This workflow looks for the biaxial strain in the (001) plane that brings the strain normal to the plane of Ti3Ir2W3 (Pmm2) to 0.783 %, with a tolerance of 0.100 %. The calculations use PBEsol in VASP. No run can be made at settings other than -2.4, -1.2, +1.2 and +2.4 %.

The starting point is +2.4 %, and the result there is -1.355 %.

The current result is too low. Since a crystal that is stretched in a plane usually gets thinner across it, the next setting is chosen on the side that corrects this, which is +1.2 %. It gives -0.687 %.

A straight line through the last two runs reaches the target at about -1.4 %. The nearest available setting is -1.2 %, which gives 0.722 %.

That is close enough to the target of 0.783 %, and the search stops after three runs.